At which strain along [100] under uniaxial stress does the mean nearest-neighbour distance of Cs3BrCl2 (Immm) reach 3.446 Å, within 0.001 Å? We answer this with PBEsol calculations in VASP 6.6.1. The available settings are -3.6, -2.4, -1.2 and 0 %, and no others can be used for a run.

The first run, at −3.6 %, gives 3.441 Å. At this point the value is too low. Recall that stretching a crystal usually moves its atoms apart. Following this, we move to −1.2 %, which gives 3.451 Å. Fitting a straight line through the last two results gives about −2.4 %. The next run is at −2.4 %, as close as we can get, and it gives 3.446 Å. With this, we are within the tolerance of the target, and no further runs are needed.